### Screening of crystals of space group P4/nmm for a given Debye temperature

Calculations with PET-OMat-S in UPET are made for one candidate at a time to find which of 8 crystals of space group P4/nmm has a Debye temperature of 566 K to within 6 K.

The mean atomic mass is already known for all candidates and is listed as follows.

| candidate | mean atomic mass (u) |
|---|---|
| KMgAs | 46.1 |
| KMgP | 31.5 |
| LaAuSb2 | 144.8 |
| MnInNiCu | 73.0 |
| KMgBi | 90.8 |
| SrTiBePb2 | 111.8 |
| LiScCoH5 | 14.5 |
| KMgSb | 61.7 |

For crystals of space group P4/nmm, earlier results link a higher mean atomic mass to a mostly lower Debye temperature. The next candidate is chosen on that basis.

Run 1: SrTiBePb2, 195 K.

This is too low, so a crystal with a lower mean atomic mass is next: LiScCoH5, with 14.5 u. It gives 566 K.

This crystal meets the target, and no further candidates need to be checked.